### Target maximum zone-centre phonon frequency without LO shift of KBr (rock salt): search over the biaxial strain in the (111) plane

The aim is to find the biaxial strain in the (111) plane at which the maximum zone-centre phonon frequency without LO shift of KBr (rock salt) reaches 112 cm⁻¹ within 1 cm⁻¹. Each run uses PBEsol in VASP. Only the settings -2.4, -1.6, -0.8 and 0 % are available for calculation.

The first run, at −0.8 %, gives 115 cm⁻¹.

Too high a value results. A second run at 0 % is made to find the direction and gives 112 cm⁻¹.

The deviation from 112 cm⁻¹ is within the tolerance. In total, the search took two runs.